At which biaxial strain in the (10-10) plane does the Fermi velocity of MnS (NiAs type) come to 2.479 ×10⁵ m/s, within 0.008 ×10⁵ m/s? This question is addressed by PBEsol calculations performed with Quantum ESPRESSO 7.5. The search is restricted to the discrete settings -1, -0.5, 0, +0.5 and +1 %.

The first calculation, at −0.5 %, gives 2.594 ×10⁵ m/s. The value is too high. Since one run alone does not show which way to proceed, a further run is made at 0 %, which yields 2.556 ×10⁵ m/s.

From a linear estimate through the last two points, the target should lie at roughly +1.01 %. At +1 %, the closest available setting, we obtain 2.477 ×10⁵ m/s. Agreement with 2.479 ×10⁵ m/s is thus achieved within the tolerance, concluding the search after three runs.